Goal: find the strain along [001] under uniaxial stress at which the density of GdCo2Si2 (I4/mmm) reaches 7.335 g/cm³, within 0.008 g/cm³. Calculations with PBE in VASP 6.6.1 answer this. We can run at -2.4, -1.2, 0, +1.2 and +2.4 %, nothing in between.

Run one is at 0 % and gives 7.394 g/cm³. Next run: +2.4 %, chosen because the value is too high and stretching a crystal usually lowers its density. It gives 7.314 g/cm³. Target bracketed by 0 % and +2.4 %. Next run at +1.2 %, between them: 7.354 g/cm³. No available setting gives 7.335 g/cm³ within the tolerance. Between the neighbours +1.2 % and +2.4 % it would be reached at about +1.8 %, judging by a straight line through their results. Closest run: +1.2 %, 7.354 g/cm³.